This search uses PBE+D3(BJ) in VASP to find the number of layers at which Cu2WS4 (P-42m) reaches an electron affinity of 4.272 eV within 0.010 eV. Only a fixed set of settings is available for the runs, namely 1, 2, 3 and 4 layers.

At 3 layers, the starting point, the calculation yields 4.231 eV. The value is too low so far. Since one result says nothing about the direction, we try a second setting, 4 layers, and obtain 4.271 eV. The value is within the tolerance, which completes the search after two runs.